Screening crystals that contain tellurium for a given volume per atom

This section searches 10 crystals that contain tellurium for a volume per atom of 27.351 Å³ within 0.300 Å³, calculating one candidate after another with PET-MAD-S 1.6+D3(BJ) in UPET.

The mean atomic mass of each candidate, known beforehand, is given in the table.

| candidate | structure | mean atomic mass (u) |
|---|---|---|
| Bi2TeSe2 | C2/m | 140.70 |
| BiAsTeSe2 | R3m | 113.89 |
| Cd6TeSe2S3 | Cm | 88.02 |
| GaIn3Te2Se2 | Cm | 103.42 |
| InGeTe3 | R-3 | 114.05 |
| Y2TeSe2 | I-4m2 | 92.67 |
| Bi2Te2Se | R-3m | 150.43 |
| Mo4Te3S5 | Pm | 77.24 |
| Mg2Cd4TeS5 | P3m1 | 65.51 |
| CdHgTeSe | R3m | 129.89 |

In earlier results for crystals that contain tellurium, the volume per atom mostly rises with the mean atomic mass: a higher mean atomic mass goes with a larger volume per atom. The candidates are chosen accordingly.

The first run, on GaIn3Te2Se2, yields 31.566 Å³. Too high. Next: Mo4Te3S5, with a lower mean atomic mass (77.24 u). Result: 20.660 Å³. A straight line through the last two results puts the target at a mean atomic mass of about 93.30 u. Of the crystals left, Y2TeSe2 comes nearest, with 92.67 u, and gives 33.593 Å³. A linear estimate gives about 85.22 u for the mean atomic mass required. Among the candidates not yet calculated, Cd6TeSe2S3 is closest at 88.02 u. Its result is 27.506 Å³. With this result the crystal matches the target of 27.351 Å³ within the tolerance, and the search stops.